# On the dependence of the strain normal to the plane of Ni8Si7Ge (Pm) on biaxial strain in the (100) plane

The aim is to find, by calculation with r2SCAN in VASP, the biaxial strain in the (100) plane for which the strain normal to the plane of Ni8Si7Ge (Pm) equals -1.66 % within 0.30 %. Calculations are available at -3, -1.5, +1.5 and +3 % and at no other settings.

We begin at +3 %, where the calculation yields -3.12 %.

The value so far is too low. Since a crystal that is stretched in a plane usually gets thinner across it, the next setting is -1.5 %, which gives 1.35 %.

According to a straight line through the two most recent results, the target lies at about +1.5 %. Since the nearest setting available is +1.5 %, the next run is made there and gives -1.55 %.

That is close enough to the target of -1.66 %, so no further run is needed.